Screening crystals that contain silver by elastic constant C12

The task is to pick from 9 crystals that contain silver the one whose elastic constant C12 is 61.98 GPa, to within 3.00 GPa. Each candidate in turn is calculated with PET-MAD-S 1.6, using UPET 0.3.1. From earlier calculations, the candidates have these formation energies:

| candidate | formation energy (eV/atom) |
|---|---|
| Ag3Bi2AsSe6 (P-3m1) | -0.231 |
| GaAgAu2 (F-43m) | 0.007 |
| AlCu2Ag (R-3m) | -0.065 |
| CsAgClF (P4/mmm) | -1.467 |
| Cs2ScAgCl6 (P4/mmm) | -2.052 |
| CuAgPdGe (F-43m) | -0.007 |
| ScAg (CsCl type) | -0.271 |
| AgHF2 (R-3m) | -1.402 |
| BaLaAg4 (F-43m) | -0.154 |

A guide for crystals that contain silver: when the formation energy is higher, the elastic constant C12 is mostly higher. Earlier results show this.

1. We start with AgHF2, which gives 39.37 GPa.
2. That is too low. So we take a crystal with a higher formation energy: ScAg, at -0.271 eV/atom. It gives 62.75 GPa.

That matches the target of 61.98 GPa. The search ends here.